For SiGe2SnO8 (Imm2) we ask which biaxial strain in the (100) plane gives a minimum direct gap of 1.166 eV within 0.040 eV. The answer comes from a series of PBEsol calculations carried out in GPAW 26.7.0. The available settings are -1.5, 0, +1.5 and +3 %, and no others can be used for a run.

At 0 %, the starting point, the result is 1.708 eV. Since the result is too high and one run gives no direction, we add a run at -1.5 %. It gives 1.978 eV.

A linear estimate from the last two runs puts the target near +3.0 %. We run at +3 %, the closest available setting, and get 1.155 eV. This is close enough to 1.166 eV, so the search is complete after three runs.